**Finding the biaxial strain in the (001) plane that gives Ta3NbAs3P (C2) a chosen volume per atom**

Task: find the biaxial strain in the (001) plane that gives Ta3NbAs3P (C2) a volume per atom of 17.14 Å³, within 0.03 Å³. The answer comes from PET-MAD-S 1.6+D3(BJ) calculations done in UPET 0.3.1. The available settings are 0, +0.8, +1.6 and +2.4 %, and no others can be run.

At 0 %, the first value is 16.70 Å³. The current result is too low, and stretching a crystal usually gives it more volume. The search therefore continues with +0.8 %, which gives 16.91 Å³. A straight line through the last two points crosses the target at about +1.68 %. Of the available settings, +1.6 % is nearest. It gives 17.14 Å³. This is within the tolerance, and the search ends after three runs.